Calculations with PBE in VASP seek the biaxial strain in the (10-10) plane at which the volume per atom of GaInCd2O5 (P6_3/mmc) equals 14.065 Å³, within 0.010 Å³. Runs can be made at -0.8, 0, +0.8 and +1.6 % only.

The first run is made at +1.6 %. The result is 14.320 Å³. So far the value was too high. The search moved to +0.8 % because stretching a crystal usually gives it more volume. This run gave 14.232 Å³.

By a linear estimate, the target lies at about −0.72 %. The run is made at −0.8 %, the nearest possible setting. It yields 14.065 Å³. This is close enough to the target. The search took three runs in all.

Each run described above is listed below. The rows follow the order of the runs.

| strain (%) | volume per atom (Å³) |
|---|---|
| 1.6 | 14.320 |
| 0.8 | 14.232 |
| −0.8 | 14.065 |